## Finding the strain along [111] under uniaxial stress that gives AlAs (zinc blende) the phonon-limited hole mobility at 300 K along the stress I want

The aim is to locate the strain along [111] under uniaxial stress for which the phonon-limited hole mobility at 300 K along the stress of AlAs (zinc blende) comes to 105.24 cm²/(V s) within 4.00 cm²/(V s), using PBEsol in Quantum ESPRESSO 7.5. For the mobility, the bands were fitted to HSE06 in VASP, and the electron–phonon couplings come from a GGA in Quantum ESPRESSO. The choice is restricted to 0, +0.75, +1.5 and +2.25 %, since those are the only settings at which runs can be made.

Starting at +2.25 %, the calculation yields 95.49 cm²/(V s). The first run used the setting at the very end of the range, and its result was too low, so the search continued with the settings on the only side left, beginning with +1.5 %. It gave 97.22 cm²/(V s). The direction was right, but the step was too small. Going further, to +0.75 %, yields 107.41 cm²/(V s). This is close enough to the target of 105.24 cm²/(V s), and the search ends after three runs. An interpolation between the calculated points places exactly 105.24 cm²/(V s) at about +0.910 %.